## Tl4PbTe3 (I4/mcm): adjusting biaxial strain in the (001) plane to reach a chosen minimum direct gap

The question here is which biaxial strain in the (001) plane gives Tl4PbTe3 (I4/mcm) a minimum direct gap of 1.165 eV, within 0.010 eV. We calculate the minimum direct gap with PBE0, using VASP 6.6.1. For the geometry, we rely on a prior relaxation with r2SCAN. For this question, the available settings are 0, +0.75, +1.5 and +2.25 %, and we cannot compute any values in between.

We start at 0 % and obtain 1.071 eV.
I start at one end of the range, and the result falls short. This leaves settings on one side only. With +1.5 %, the value becomes 1.257 eV.
A linear estimate from the last two points puts the target at about +0.76 %. The closest setting available is +0.75 %, and it yields 1.163 eV.
Since the value is within the tolerance, the search ends.